Adjusting the volume per atom of SrRuO3 (I4/mcm) by varying the biaxial strain in the (001) plane

The question here is which biaxial strain in the (001) plane gives SrRuO3 (I4/mcm) a volume per atom of 12.62 Å³, to within 0.02 Å³. Calculations with MACE-MPA-0, run in MACE 0.3.16, are used to answer it. Calculations are available only at the following settings: -1.6, -0.8, 0, +0.8 and +1.6 %.

We begin at 0 %, which yields 12.55 Å³.

So far the result is too low. It is known that stretching a crystal usually gives it more volume. The search therefore continues with +0.8 %, and the calculation returns 12.63 Å³.

This value satisfies the tolerance, so the protocol stops at this point.

If the runs are interpolated, the setting for exactly 12.62 Å³ comes out at roughly +0.700 %.